Here 10 films that contain titanium are searched for a density of states near the Fermi level of 1.502 states/eV per atom, within 0.040 states/eV per atom, with one candidate at a time calculated by PBEsol in VASP. For each candidate, earlier calculations give the mean nearest-neighbour distance shown in the table.

```
candidate       crystal structure                    film  mean nearest-neighbour distance (Å)
Ti2V2CN(100)                 C2/m                   6.8 Å                                 1.98
TiW4(100)                    C2/m                   6.4 Å                                 2.59
LiTiO2(001)              I4_1/amd                   4.2 Å                                 2.00
TiSi(10-10)             NiAs type                  11.8 Å                                 2.51
TiMoN(110)                 I4_1md                   5.9 Å                                 1.96
Ti2GaSeS2(100)                 C2                  10.6 Å                                 2.42
Ti2Co3Si4(111)                  –  9 Å, Ti at the surface                                 2.29
TiW(010)                     Cmmm                   4.5 Å                                 2.60
TiNbMo2(010)                 Imm2                   8.8 Å                                 2.62
Ti2ZnPd(110)               P4/mmm                   9.0 Å                                 2.68
```

Earlier results for films that contain titanium show that those with a larger mean nearest-neighbour distance mostly have a higher density of states near the Fermi level, which guides the choice among these candidates.

1. For LiTiO2(001), the first candidate, the result is 0.316 states/eV per atom.
2. The value falls short, so the choice falls on a larger mean nearest-neighbour distance: Ti2ZnPd(110) (2.68 Å) yields 1.511 states/eV per atom.

The crystal thus meets the target within the tolerance, and the search ended.